At which pressure does the minimum direct gap of Al3InAs4 (P-43m) hit 2.542 eV, within 0.003 eV? We find out by running GLLB-SC calculations in GPAW. The geometries were taken as relaxed with r2SCAN, a different method from the one used for these results. For this study, runs are limited to 0, 1.5, 3 and 6 GPa, with nothing in between.

The first run, at 0 GPa, gives 2.357 eV.

The starting run used an end-of-range setting, and the result undershot. Only one side is left to try, so 1.5 GPa comes next, with a result of 2.461 eV.

A straight line through the last two runs reaches the target at about 2.7 GPa. The nearest available setting is 3 GPa, which gives 2.534 eV.

The step helped but did not reach the target, so the next run goes further, to 6 GPa. It comes out at 2.542 eV.

That is inside the tolerance, so the search stops here after four runs.